Using HSEsol in VASP, the ionisation energy is calculated for one candidate after another, in order to find which of 12 films with (100) faces reaches 8.437 eV within 0.100 eV. All calculations use crystal structures that had previously been relaxed with PBEsol.

Earlier calculations give the following values of band gap for the candidates.

<table>
<tr><th>candidate</th><th>crystal structure</th><th>film</th><th>band gap (eV)</th></tr>
<tr><td>In4AsPN2(100)</td><td>–</td><td>8 Å, As at the surface</td><td>1.595</td></tr>
<tr><td>Al5As2P3(100)</td><td>Imm2</td><td>3.9 Å</td><td>2.820</td></tr>
<tr><td>ZrO2(100)</td><td>P4_2/nmc</td><td>5.4 Å</td><td>4.051</td></tr>
<tr><td>SnO2(100)</td><td>rutile</td><td>9.5 Å</td><td>3.024</td></tr>
<tr><td>GaInAs2(100)</td><td>Pmn2_1</td><td>8.3 Å</td><td>1.677</td></tr>
<tr><td>TaAs(100)</td><td>I4_1md</td><td>3.4 Å</td><td>0.437</td></tr>
<tr><td>LaNbSi2O8(100)</td><td>I-4m2</td><td>6.9 Å</td><td>4.054</td></tr>
<tr><td>TiGeO4(100)</td><td>Pmn2_1</td><td>4.4 Å</td><td>2.504</td></tr>
<tr><td>Ga3SbAs2(100)</td><td>I-4m2</td><td>10.3 Å</td><td>1.150</td></tr>
<tr><td>Al3Ga2As3P2(100)</td><td>Imm2</td><td>7.9 Å</td><td>1.729</td></tr>
<tr><td>Si5Ge(100)</td><td>Imm2</td><td>7.7 Å, H-capped</td><td>1.841</td></tr>
<tr><td>Si2Sn(100)</td><td>I4_1/amd</td><td>4.1 Å, H-capped</td><td>2.004</td></tr>
</table>

Earlier results for films with (100) faces show that those with a larger band gap mostly have a higher ionisation energy. This guides the choice of candidates.

Starting with In4AsPN2(100), the calculated ionisation energy is 5.776 eV.

To raise the result, the search moves to a larger band gap: LaNbSi2O8(100), with 4.054 eV, gives 8.367 eV.

The calculation for LaNbSi2O8(100) gives 8.367 eV, which lies within the tolerance. The search therefore ends after two runs.